## The density of crystals that contain germanium and the choice of a candidate

Among 9 crystals that contain germanium, one with a density of 8.9 g/cm³ to within 0.2 g/cm³ is sought. Each candidate in turn is calculated with PBEsol in GPAW.

The candidates and their known mean atomic masses are as follows.

```json
[
  {"candidate": "Ni3PtGe4", "structure": "Cmmm", "mean atomic mass (u)": 82.7},
  {"candidate": "GeSb2Te2Se2", "structure": "I-4m2", "mean atomic mass (u)": 104.2},
  {"candidate": "NaMgGe", "structure": "P4/nmm", "mean atomic mass (u)": 40.0},
  {"candidate": "Co5PdSiGe2", "structure": "Amm2", "mean atomic mass (u)": 63.8},
  {"candidate": "CdAg2GeSe4", "structure": "I-4", "mean atomic mass (u)": 89.6},
  {"candidate": "MnCo2Ge", "structure": "Heusler", "mean atomic mass (u)": 61.4},
  {"candidate": "Ti3GeO8", "structure": "P2/m", "mean atomic mass (u)": 28.7},
  {"candidate": "SiGe2", "structure": "Imm2", "mean atomic mass (u)": 57.8},
  {"candidate": "Si7Ge", "structure": "Pmm2", "mean atomic mass (u)": 33.7}
]
```

Earlier results for crystals that contain germanium show that those with a higher mean atomic mass mostly have a higher density. This relation guides the choice among the candidates.

1. Ti3GeO8 is taken first, with a result of 4.7 g/cm³.
2. The value falls short of the target, so the search moves to a higher mean atomic mass, taking Co5PdSiGe2 (63.8 u). Its result is 8.8 g/cm³.

The value matches 8.9 g/cm³ within the tolerance, so this is the crystal sought.